### A target volume per atom for EuTiO3 (cubic perovskite) and the biaxial strain in the (001) plane that yields it

This search concerns EuTiO3 (cubic perovskite). We want its volume per atom to come to 11.75 Å³, within 0.01 Å³, by choosing the biaxial strain in the (001) plane. Each setting is calculated with PBEsol in VASP 6.6.1. The runs are limited to 0, +0.5, +1 and +1.5 %.

We begin with 0 %. This gives 11.67 Å³.

The last result was too low. The next step follows from the fact that stretching a crystal usually gives it more volume. We therefore try +1 %. The run gives 11.84 Å³.

By a straight line through the last two points, the target lies at about +0.47 %. We run at +0.5 %, the nearest setting. This gives 11.75 Å³.

The value lies within the tolerance. We stop after three runs.